Which of 12 films that contain aluminium has a work function of 4.200 eV, within 0.020 eV? We calculate the work function one candidate at a time with PBE in the unnamed plane-wave code.

Earlier calculations provide the mean nearest-neighbour distance for every candidate, as summarised below.

\begin{tabular}{lrrr}
\hline
candidate & crystal structure & film & mean nearest-neighbour distance (Å) \\
\hline
AlRu(110) & CsCl type & 8.5 Å & 2.588 \\
AlCu(001) & C2/m & 4.3 Å & 2.434 \\
Al2CoNi(110) & P4/mmm & 4.1 Å & 2.473 \\
Al3Ag(010) & – & 12 Å, Ag at the surface & 2.796 \\
Mn2AlGa(110) & Pmmm & 8.7 Å & 2.615 \\
Al5FeCo(100) & – & 9 Å, Fe at the surface & 2.473 \\
Ti2AlGa(110) & Pmmm & 6.9 Å & 2.763 \\
Al5NiCu4(010) & Cm & 6.1 Å & 2.471 \\
AlNiCu(010) & Cm & 8.2 Å & 2.426 \\
Ti2AlHg(110) & – & 8 Å, Hg at the surface & 2.825 \\
Ca3Al2GaSb(100) & Imm2 & 8.6 Å & 2.849 \\
Al9Ir2(001) & P2\_1/c & 13.1 Å & 2.514 \\
\hline
\end{tabular}

For films that contain aluminium, earlier results indicate that the work function is mostly smaller where the mean nearest-neighbour distance is larger, and the search made use of this. The first calculation, for Al2CoNi(110), yields 4.758 eV. To bring the result down, we choose a crystal with a larger mean nearest-neighbour distance, Ti2AlGa(110) at 2.763 Å, which gives 4.288 eV. A straight line through the last two results puts the target at a mean nearest-neighbour distance of about 2.817 Å. Of the remaining candidates, Ti2AlHg(110) comes closest (2.825 Å), and it gives 4.149 eV. A linear estimate from the last two results places the target near a mean nearest-neighbour distance of 2.802 Å, so we take Al3Ag(010), the closest remaining candidate at 2.796 Å, which yields 4.211 eV. Its value matches the target of 4.200 eV within the tolerance, so this crystal is the one the search was looking for.